## Finding the biaxial strain in its plane at which Ga3Te2Se (single layer) reaches a target minimum direct gap

At which biaxial strain in its plane does the minimum direct gap of Ga3Te2Se (single layer) reach 1.01 eV, within 0.02 eV? This question is answered by calculations with PBE in GPAW. Only the settings 0, +1.5, +3 and +4.5 % can be used in the calculations.

The run at 0 % serves as a starting point and gives 1.44 eV.
An initial value above the target, obtained at the limit of the range, left settings on only one side to try. Next was +3 %: 1.21 eV.
A straight line through the last two runs reaches the target at about +5.6 %. The nearest available setting is +4.5 %, which gives 1.01 eV.
The result falls within the tolerance, and the search stops after three runs.